Tuning the band gap of BAs (wurtzite) by share of As replaced by P

For BAs (wurtzite), we want the share of As replaced by P at which its band gap equals 0.86 eV within 0.01 eV. Runs with PBEsol in the unnamed plane-wave code settle this. Only the settings 0, 25, 50, 75 and 100 % were available for the calculations.

The search begins at 25 %, with a result of 0.93 eV. This is too high, but a single point does not show the direction, so we make a second run at 50 %. The result is 0.92 eV. That moved in the right direction, though not far enough. The next run is further on, at 75 %, with 0.86 eV. With this result inside the tolerance, we can stop the search.